Selection by maximum zone-centre phonon frequency without LO shift among crystals that contain indium

From a set of 12 crystals that contain indium, a crystal with a maximum zone-centre phonon frequency without LO shift of 569.96 cm⁻¹, within 10.00 cm⁻¹, is to be found by successive PET-OMAD-S+D3(BJ) calculations with UPET.

The following table lists the candidates together with their bulk modulus, taken from earlier calculations.

```
candidate,bulk modulus (GPa)
InSb3S6 (R3m),47.64
InCuW2O8 (P2),148.92
Al3In2P5 (Imm2),79.83
GaInSb2 (P-4m2),50.39
YInN2 (R-3m),171.67
Sc2AlIn2N5 (R3m),212.97
Sc2GaIn2N5 (R3m),203.28
InP (wurtzite),69.68
Al2In4B2Sb3As5 (P1),65.11
Ga5In2P7 (R3m),78.67
AlIn4As5 (R3m),61.69
ScGa2In3P6 (Cm),71.76
```

For crystals that contain indium, it is known from earlier results that the maximum zone-centre phonon frequency without LO shift is mostly higher where the bulk modulus is higher. This relation is applied when candidates are chosen.

A value of 677.52 cm⁻¹ is obtained for Sc2AlIn2N5, the first candidate.

The result lies above the target, and the next candidate is therefore YInN2, whose bulk modulus is lower at 171.67 GPa. A value of 565.21 cm⁻¹ is obtained.

With this value, the target of 569.96 cm⁻¹ is reached, and this crystal was taken as the answer after two runs.